We want the pressure that brings the longitudinal speed of sound of SiC (wurtzite) to 12.237 km/s, with a tolerance of 0.030 km/s. To find it, we run calculations with PBEsol in Quantum ESPRESSO 7.5 at several settings. For this exercise, a calculation can be done at 0, 5, 10 and 20 GPa, but not in between or beyond these values.

The first run, at 0 GPa, gives 12.069 km/s.

We began at one end of the range and got a value below the target. The search can only continue in one direction now. Trying 5 GPa gives 12.236 km/s. We are done. At 5 GPa the result is 12.236 km/s, close enough to the target of 12.237 km/s, after two runs in total.